We have 9 crystals of four elements and want one with a band gap of 1.108 eV, allowing 0.100 eV. Calculations with HSE06+D3(BJ) in VASP are made for one candidate at a time. The crystal structures used here had been relaxed beforehand with PBE.

For every candidate the mean atomic mass is known beforehand, and we list it below.

| candidate | structure | mean atomic mass (u) |
|---|---|---|
| Ga4Sb2AsP | Pm | 79 |
| Al4Sb2AsP | Pm | 57 |
| B4Sb2AsP | Pm | 49 |
| Be2CdHgTe4 | P3m1 | 105 |
| Zn3HgTe2Se2 | P3m1 | 101 |
| CdHgC2O6 | R-3 | 43 |
| ZnCdGe2O6 | R3 | 42 |
| Cd8TeSe3S4 | Pm | 87 |
| AlGa2InO6 | R3 | 38 |

For crystals of four elements, earlier results suggest that mean atomic mass and band gap mostly move in opposite directions. A candidate with a higher mean atomic mass is therefore likely to have a smaller band gap, and we choose accordingly.

Starting with Al4Sb2AsP, we obtain 1.374 eV.

The result is above the target. We therefore try Cd8TeSe3S4, with a higher mean atomic mass of 87 u, and obtain 1.049 eV.

That is close enough to the target of 1.108 eV, so this crystal is our answer.